Search over 14 crystals that contain oxygen. Target elastic constant C11: 242.89 GPa within 10.00 GPa. Each candidate is a separate PBEsol calculation in the unnamed code. For each candidate, the formation energy is already known from earlier calculations. The values are:

| candidate | formation energy (eV/atom) |
|---|---|
| YGaO3 (R32) | -2.6488 |
| YTaSi2O8 (I-4m2) | -3.0409 |
| Rb2KNb3O9 (P3m1) | -2.5553 |
| Zr3GeO8 (I-42m) | -3.0833 |
| SrMgO2 (P4/mmm) | -2.4467 |
| SrPbO2 (P-3m1) | -1.8231 |
| Ba3Zr2HfO9 (P-3m1) | -3.3967 |
| ZrTiPb2O6 (P4/mmm) | -2.4135 |
| Cs3NbO8 (I-42m) | -1.4767 |
| La2ReO5 (P4/n) | -2.8681 |
| Sc2AlInO6 (R3) | -2.9345 |
| BeSO4 (I-4) | -1.9286 |
| LuCuO2 (R-3m) | -2.3746 |
| ScAlIn2O6 (P-6m2) | -2.4325 |

Guide for this search: among crystals that contain oxygen, those with a higher formation energy mostly have a lower elastic constant C11. This comes from earlier results. The search starts with Zr3GeO8, which gives 390.62 GPa. Too high. So the next pick has a higher formation energy. LuCuO2, with -2.3746 eV/atom, gives 197.04 GPa. Drawing a straight line through the last two results gives a formation energy of about -2.5425 eV/atom. Rb2KNb3O9, at -2.5553 eV/atom, is the nearest candidate left. Its result is 218.28 GPa. The two latest results on a straight line point to a formation energy near -2.7647 eV/atom. Of the remaining crystals, La2ReO5 is closest, with -2.8681 eV/atom. It gives 238.31 GPa. This is the crystal the search was for. The search ends.